We search among 8 films that contain gallium for one whose ionisation energy equals 6.394 eV to within 0.070 eV. Each candidate is calculated in turn, using PBEsol+D3(BJ) in GPAW 26.7.0. It should be kept in mind that the geometries come from a prior relaxation with PBEsol.

The band gap of every candidate is already known from earlier calculations, as the following table shows.

| candidate | crystal structure | film | band gap (eV) |
|---|---|---|---|
| GaSb(10-10) | – | 11 Å, Sb at the surface | 0.46 |
| LiGaO2(001) | P4_12_12 | 9.6 Å | 2.70 |
| Ga2PN(11-20) | P3m1 | 7.0 Å | 1.12 |
| AlGaSbAs(11-20) | R3m | 10.5 Å | 0.49 |
| Al2GaAsP2(11-20) | P3m1 | 5.9 Å | 0.31 |
| Ga4Sb2AsN(11-20) | – | 8 Å, N at the surface | 0.32 |
| AlGaPN(11-20) | P3m1 | 3.5 Å | 2.50 |
| Ga2O3(100) | – | 12 Å, Ga at the surface | 2.19 |

Among films that contain gallium, a larger band gap has mostly gone together with a higher ionisation energy in earlier results, and the search uses this to decide which candidate to try.

The search begins with AlGaPN(11-20), which yields 5.678 eV.

The result falls short of the target. We therefore choose LiGaO2(001), with its larger band gap of 2.70 eV, and the calculation gives 6.386 eV.

The calculation for LiGaO2(001) gives 6.386 eV, which meets the target of 6.394 eV. In total, two runs were needed.